Here we search for the uniaxial strain along z that brings the shortest interatomic distance of Mg2Ge (antifluorite) to 2.732 Å within 0.002 Å, using LDA in the unnamed plane-wave code. The available settings are -2.5, -1.5, -1, -0.5, 0, +0.5, +1, +1.5, +2 and +3 %, and no others can be used for a run.

Our first calculation is at 0 %. It gives 2.722 Å. At this point the value is too low. Recall that stretching a crystal usually moves its atoms apart. Following this, we move to +2 %, which gives 2.740 Å. From the last two runs, a straight line suggests +1.11 %. We take the nearest available setting, +1 %, and obtain 2.731 Å. This matches the target of 2.732 Å within the tolerance, so the search stops after three runs.